## Matching a target ionisation energy across films that contain zinc

Among 9 films that contain zinc, we look for one with an ionisation energy of 6.13 eV within 0.03 eV. TPSS calculations in VASP 6.6.1 handle one candidate after the other. All structures use geometries that PBEsol relaxed beforehand. The table below shows the band gap of each candidate, as found in earlier calculations.

| candidate | crystal structure | film | band gap (eV) |
|---|---|---|---|
| InGaZnO4(11-20) | R3m | 6.6 Å | 1.77 |
| ZnCd2SeS2(100) | I-4m2 | 6.1 Å | 1.76 |
| MgZn3SeS3(010) | Cm | 5.8 Å | 2.99 |
| ZnCl2(100) | Pna2_1 | 12.8 Å | 3.56 |
| MgZn3Se2S2(11-20) | P3m1 | 9.8 Å | 2.53 |
| Mg3ZnO4(110) | – | 12 Å, Zn at the surface | 1.47 |
| Zn2SeS(11-20) | R3m | 3.9 Å | 2.89 |
| Mg2ZnO3(10-10) | P-3m1 | 10.4 Å | 0.19 |
| Mg3Zn2O5(110) | – | 7 Å, Zn at the surface | 1.13 |

Among films that contain zinc, a larger band gap mostly goes with a higher ionisation energy, according to earlier results. The search uses this to pick candidates.

The first candidate is ZnCl2(100), with an ionisation energy of 7.16 eV. The result exceeds the target. We pick MgZn3Se2S2(11-20), with a smaller band gap of 2.53 eV, and obtain 5.87 eV. A linear estimate through the last two results gives a band gap of about 2.74 eV for the target. Zn2SeS(11-20), at 2.89 eV, comes closest among those left and yields 5.94 eV. That is too low, so the next candidate has a larger band gap: MgZn3SeS3(010), at 2.99 eV. It gives 6.12 eV. This crystal meets the target, and the search ends.